For Pd2Pt2Si3Ge (Pm), the pressure is varied until the change in volume per atom reaches -2.707 % within 0.300 %. All runs use r2SCAN in VASP. Runs are available only at the following settings: 5, 10, 15 and 20 GPa.

The first run, at 10 GPa, gives -5.107 %. Too low, but a single run cannot show which way to move. The second run, at 5 GPa, yields -2.764 %. With this result inside the tolerance, the workflow finishes after two runs.